Find the share of Sc replaced by Y at which Sc3In2N5 (Immm) has a formation energy of −1.000 eV/atom, within 0.004 eV/atom. The runs use PBE in Quantum ESPRESSO 7.5. Only the settings 0, 33.3, 66.7 and 100 % can be used for runs.

We begin at 66.7 % and obtain −0.931 eV/atom. Too high. A single run does not tell the direction, so we try 100 % as well and get −0.921 eV/atom.

Moving this way made things worse. A run at 0 %, on the other side, gives −0.998 eV/atom. The result meets the target −1.000 eV/atom within the tolerance, so no further run is needed.